We search 14 crystals that contain aluminium for a formation energy of -0.645 eV/atom, within 0.040 eV/atom. Candidates are calculated one by one with PET-OMat-S in UPET 0.3.1. We already know the mean nearest-neighbour distances from earlier calculations. They are:

| candidate | structure | mean nearest-neighbour distance (Å) |
|---|---|---|
| ScAlN2 | R-3m | 2.13 |
| AlGa3P4 | P-43m | 2.38 |
| Al3Pt | P4/mmm | 2.73 |
| Ti3Ta3Al2C4 | P-3m1 | 2.27 |
| LaAl3 | P6_3/mmc | 2.88 |
| Al4NiPtIr2 | Pm | 2.52 |
| Al3InN4 | P6_3mc | 1.94 |
| Al3PN2 | Imm2 | 1.99 |
| Al7Co | C2/m | 2.66 |
| TaAlCoPt | P4mm | 2.56 |
| HfNbAlC | P-3m1 | 2.39 |
| La6AlSb | P4/mmm | 3.52 |
| Al3Pt2 | P-3m1 | 2.53 |
| Ce2AlCo2As | P4mm | 2.62 |

A guide for crystals that contain aluminium: when the mean nearest-neighbour distance is larger, the formation energy is mostly higher. Earlier results show this. We start with Al7Co, which gives -0.082 eV/atom. Since the value is too high, the next candidate has a smaller mean nearest-neighbour distance. That is ScAlN2, with 2.13 Å. Its result is -1.545 eV/atom. With a straight line through the last two results, we expect the target near a mean nearest-neighbour distance of 2.46 Å. We take Al4NiPtIr2 (2.52 Å) and get -0.802 eV/atom. Assuming a straight line through the last two results, the target lies at a mean nearest-neighbour distance of about 2.60 Å. We pick Ce2AlCo2As, whose mean nearest-neighbour distance of 2.62 Å is closest, and get -0.562 eV/atom. A linear estimate from the last two points gives a mean nearest-neighbour distance of about 2.59 Å. Of those left, TaAlCoPt comes nearest, with 2.56 Å. It gives -0.631 eV/atom. This crystal fits. No further candidate is needed.